# Screening crystals of space group P4/mmm for a target mean nearest-neighbour distance

Which of 15 crystals of space group P4/mmm has a mean nearest-neighbour distance of 2.2449 Å, within 0.0400 Å? The mean nearest-neighbour distance is calculated for one candidate at a time with r2SCAN+rVV10 in the unnamed code.

The mean atomic mass of each candidate is already known and is listed below.

| candidate | mean atomic mass (u) |
|---|---|
| Ba2ZrMnO6 | 51.7 |
| BaGe2PbO6 | 58.6 |
| InCuSn2 | 103.9 |
| Ba2VInO6 | 53.6 |
| Ca3HgO4 | 48.1 |
| K2SnPbCl6 | 61.7 |
| Al3NiRh2 | 57.6 |
| Ti3Ni2Mo | 59.5 |
| Al4Ni3Ru | 48.1 |
| In2Ni | 96.1 |
| IrW | 188.0 |
| Ca3MnO4 | 29.9 |
| Ca3CdO4 | 37.1 |
| Pb4Te2SeS | 149.4 |
| Sr2ZrTiO6 | 41.0 |

Earlier results for crystals of space group P4/mmm show that those with a higher mean atomic mass mostly also have a larger mean nearest-neighbour distance. This relation guides the choice of the next candidate. Calculation begins with Ti3Ni2Mo, which gives 2.6129 Å. The value lies above the target. Moving to a lower mean atomic mass, the next choice is Ca3CdO4 (mean atomic mass: 37.1 u), with the result 2.3535 Å. Being too high, the last result points to a lower mean atomic mass. Ca3MnO4, with 29.9 u, is calculated next and gives 2.2653 Å. With this result inside the tolerance, the crystal is identified and the search stops.